## Search for the pressure at which TaCuAg2Te4 (P-42m) reaches a target density

Which pressure gives TaCuAg2Te4 (P-42m) a density of 6.94 g/cm³, within 0.06 g/cm³? This is determined with r2SCAN in the unnamed code. Calculations can be run at 0, 1.5, 3 and 6 GPa only.

Starting at 0 GPa gives 6.52 g/cm³.
The current value is too low. It is known that pressure raises the density. The next setting is therefore 3 GPa, giving 7.21 g/cm³.
A straight line through the last two runs reaches the target at about 1.8 GPa. The nearest available setting, 1.5 GPa, gives 6.90 g/cm³.
This meets the target within the tolerance. The search ends after three runs.